**Target defect formation energy within zinc vacancies**

Among 9 zinc vacancies, one with a defect formation energy of 2.147 eV within 0.200 eV is sought. PBE calculations in Quantum ESPRESSO, one candidate at a time. Below are the outward shifts of the neighbours of all candidates, as calculated earlier.

```
candidate   crystal structure                                                               defect  mean outward shift of neighbours (Å)
ZnCdHgS3                 P3m1                                         Zn vacancy, cell of 23 atoms                                 0.029
ZnAu                CsCl type                                         Zn vacancy, cell of 31 atoms                                -0.050
ZnCdSeS                  Pmm2                                         Zn vacancy, cell of 31 atoms                                -0.048
Mg3ZnO4                  R-3m                                         Zn vacancy, cell of 31 atoms                                 0.084
Zn2SiO4                 I-42d                                         Zn vacancy, cell of 27 atoms                                 0.111
ZnO                       R3m  Zn vacancy, +1% biaxial strain in the (111) plane, cell of 31 atoms                                 0.218
Zn5Cd                   P-6m2                           Zn vacancy (site 2 of 3), cell of 23 atoms                                -0.084
Zn6Te2Se3S               P3m1                           Zn vacancy (site 5 of 6), cell of 35 atoms                                 0.098
Zn3CdO4                  P3m1                           Zn vacancy (site 1 of 3), cell of 31 atoms                                 0.203
```

Among zinc vacancies, those with a larger outward shift of the neighbours have mostly had a higher defect formation energy in earlier results, which guides the search.

For the Zn vacancy in ZnAu, the first candidate, defect formation energy is 0.095 eV.

Since the target is undershot, the next candidate is the Zn vacancy in Mg3ZnO4, whose outward shift of the neighbours is larger at 0.084 Å, and it returns 5.166 eV.

The last two results, joined linearly, point to an outward shift of the neighbours of about 0.004 Å. Of those left, the Zn vacancy in ZnCdHgS3 is closest (0.029 Å). Result 3.662 eV.

A straight line through the last two results gives an outward shift of the neighbours of about -0.026 Å. The nearest candidate left, the Zn vacancy in ZnCdSeS with -0.048 Å, gives 3.560 eV.

The results and the search rule point to an outward shift of the neighbours between -0.050 Å and -0.048 Å. No untried candidate falls inside that range, so the search stops here. The closest was the Zn vacancy in ZnCdSeS, at 3.560 eV.